### Matching a target longitudinal speed of sound within crystals that contain oxygen

We ask which of 10 crystals that contain oxygen has a longitudinal speed of sound of 7.70 km/s, within 0.10 km/s, and calculate the longitudinal speed of sound one candidate at a time with MACE-MPA-0 in MACE 0.3.16. The following table lists the mean atomic mass, known beforehand for every candidate.

```json
[
  {"candidate": "HfTiPb2O6 (Fm-3m)", "mean atomic mass (u)": 74},
  {"candidate": "Ti6NO2 (P-31m)", "mean atomic mass (u)": 37},
  {"candidate": "ReWMoO9 (P3m1)", "mean atomic mass (u)": 51},
  {"candidate": "Cd2SO (P4/mmm)", "mean atomic mass (u)": 68},
  {"candidate": "BaHfGa2O6 (P4/mmm)", "mean atomic mass (u)": 55},
  {"candidate": "Ba3HfNb2O9 (P4/mmm)", "mean atomic mass (u)": 61},
  {"candidate": "ScAl2Ga5O12 (R3)", "mean atomic mass (u)": 32},
  {"candidate": "La2YO2 (I4/mmm)", "mean atomic mass (u)": 80},
  {"candidate": "Ba2FeBiO6 (Fm-3m)", "mean atomic mass (u)": 64},
  {"candidate": "HfSiGe2O8 (Cmmm)", "mean atomic mass (u)": 40}
]
```

The search draws on earlier results for crystals that contain oxygen, in which the longitudinal speed of sound is mostly lower where the mean atomic mass is higher.

The first candidate is Ti6NO2, and its longitudinal speed of sound comes out as 7.98 km/s.

Since the value lies above the target, we choose a higher mean atomic mass and calculate ReWMoO9 (51 u), which gives 6.68 km/s.

A linear estimate from the last two results suggests a mean atomic mass of about 40 u. Among those left, HfSiGe2O8 is nearest, at 40 u. Its result is 7.75 km/s.

The search therefore ends with this crystal after three runs.